Among 8 crystals of the Cu3Au type, which reaches an elastic constant C11 of 217.03 GPa to within 5.00 GPa? LAMMPS calculations with EAM, one candidate at a time, will tell.

The candidates and their mean nearest-neighbour distances, as obtained in earlier calculations:

```
candidate  mean nearest-neighbour distance (Å)
CoPd3                                     2.70
MgAg3                                     2.95
FeCu3                                     2.56
FeAu3                                     2.80
TiPt3                                     2.80
PdPt3                                     2.76
MgZr3                                     3.17
FeAg3                                     2.83
```

The mean nearest-neighbour distance serves as a guide here, since earlier results for crystals of the Cu3Au type show that a larger mean nearest-neighbour distance mostly comes with a lower elastic constant C11. We start with FeAg3 and obtain 168.99 GPa. The result is below the target. We move to a smaller mean nearest-neighbour distance and take CoPd3 (2.70 Å), which gives 252.05 GPa. Linear estimate: mean nearest-neighbour distance ≈ 2.75 Å. Closest remaining candidate: PdPt3, at 2.76 Å. Result: 343.00 GPa. The result for PdPt3 moved away from the target, against the rule of thumb, so the mean nearest-neighbour distance is not all that matters. Since that is too high, FeAu3, with a larger mean nearest-neighbour distance of 2.80 Å, is next. Result: 218.08 GPa. The crystal fits the target 217.03 GPa. The search is finished.